## Selecting one of the crystals that contain lanthanum by its band gap

I am looking for a crystal among 11 crystals that contain lanthanum whose band gap is 4.395 eV, give or take 0.100 eV. Each candidate is calculated separately with PBE+D3(BJ) in SIESTA 5.4.2.

Earlier calculations give the formation energy for each candidate, as follows.

```
candidate	formation energy (eV/atom)
Ba2LaSbO6 (C2/m)	-2.69
LaAlO3 (R-3c)	-3.48
LaBiI2O2 (P4mm)	-2.09
CaLa4HgSe8 (I-4)	-1.85
LaAgF4 (P-6m2)	-3.21
KLaF4 (P-6m2)	-3.84
La4MgHgSe8 (I-4)	-1.69
LiLaF4 (P-6m2)	-3.78
LaLuO3 (P3m1)	-3.56
SrLa4HgSe8 (I-4)	-1.87
RbLaCl4 (R-3m)	-2.55
```

Earlier results for crystals that contain lanthanum show that those with a higher formation energy mostly have a smaller band gap. This relation guides the choice among the candidates.

The first calculation, for SrLa4HgSe8, gives a band gap of 0.685 eV.

Since the result is below the target, I picked a crystal with a lower formation energy: KLaF4, at −3.84 eV/atom. It gives 4.424 eV.

That is within tolerance of the target, so this is the crystal the search was for.